A minimum optical phonon frequency of 141.6 cm⁻¹, within 4.0 cm⁻¹, is the target. The 10 candidates are crystals that contain aluminium, and each is calculated individually with PBEsol+D3(BJ) in SIESTA.

The table below lists the mean nearest-neighbour distance for each candidate. The values come from earlier calculations.

| candidate | mean nearest-neighbour distance (Å) |
|---|---|
| Al2InN3 (I-4m2) | 1.94 |
| Al2AsP (R3m) | 2.38 |
| AlGa2SbAs2 (I-4m2) | 2.49 |
| AlBSbP (R3m) | 2.15 |
| Al3Sb2As (I-4m2) | 2.57 |
| AlInSbAs (P-4m2) | 2.59 |
| Al3As2P (Imm2) | 2.39 |
| Al2SbAs (R3m) | 2.51 |
| Al2PN (P3m1) | 2.02 |
| AlInSbP (P-4m2) | 2.53 |

The choice of candidates rests on earlier results for crystals that contain aluminium. In these, the minimum optical phonon frequency is mostly lower where the mean nearest-neighbour distance is larger.

The first candidate, Al2InN3, gives 151.5 cm⁻¹. Since the result lies above the target, a crystal with a larger mean nearest-neighbour distance is taken next: Al2PN, at 2.02 Å, which gives 139.6 cm⁻¹. This crystal is therefore the one that was sought.